### Share of N replaced by P needed for a given mean nearest-neighbour distance in Li2CN2 (I4/mmm)

For Li2CN2 (I4/mmm), the share of N replaced by P is sought at which the mean nearest-neighbour distance comes to 1.790 Å (within 0.020 Å). The runs use PBEsol in VASP. The accessible settings are limited to 0, 25, 50, 75 and 100 %.

A first run at 0 % yields 1.564 Å. With the first run at the edge of the range already too low, the remaining candidates all lie on one side. The next is 25 %, with 1.607 Å. The last step went the right way but not far enough. The next run, at 50 %, gives 1.740 Å. The step helped but did not reach the target. A run further on, at 100 %, yields 2.017 Å. The target lies between the results at 50 % and 100 %, so the next run is at 75 %. It gives 1.785 Å. The result is close enough to 1.790 Å, and the search is complete after five runs. For exactly 1.790 Å, interpolation between runs gives about 75.5 %.